Here the goal is an in-plane stress of 1.7 GPa for MnSe (NiAs type), to within 0.2 GPa, by adjusting the biaxial strain in the (0001) plane. I did the calculations with PET-OMat-S in UPET 0.3.1. My runs are limited to -2, -1, +1 and +2 %, with nothing in between.

I started at -2 % and got -1.3 GPa. The result so far is too low, and more stretching needs more tensile stress. That points to -1 %, and the run there gave -0.8 GPa. That moves toward the target but falls short, so I pushed on to +1 %. The result is 1.0 GPa. Linearly, the last two runs point to about +1.8 %. I used +2 %, the nearest available setting, which comes out at 1.8 GPa. +2 % meets the target with 1.8 GPa, so I stopped there after four runs.

The table below lists all of these runs in the order I ran them.

```
strain (%)  in-plane stress (GPa)
-2                           -1.3
-1                           -0.8
1                             1.0
2                             1.8
```